A screen of crystals of space group Cmcm for a chosen density

The target is a density of 5.830 g/cm³, within 0.100 g/cm³, and the candidates are 9 crystals of space group Cmcm. Calculations with LDA in CP2K 2026.2 are run for one candidate after another.

The mean atomic mass of each candidate is already known and is listed below.

| candidate | mean atomic mass (u) |
|---|---|
| GeH4 | 15.33 |
| SnH4 | 24.55 |
| ZrAl | 59.10 |
| LaTe3 | 130.43 |
| Si | 28.09 |
| NaBF4 | 18.30 |
| CoHS2 | 31.02 |
| ZrSi | 59.65 |
| CrHSe2 | 52.74 |

Among crystals of space group Cmcm, a higher mean atomic mass has mostly gone with a higher density in earlier results. This trend guides the choice of candidates. For the first candidate, CrHSe2, the calculation gives 4.959 g/cm³. The last result falls short of the target, so ZrSi is calculated next, with a higher mean atomic mass of 59.65 u. It gives 5.869 g/cm³. This crystal is the one that was looked for, so the search ends here.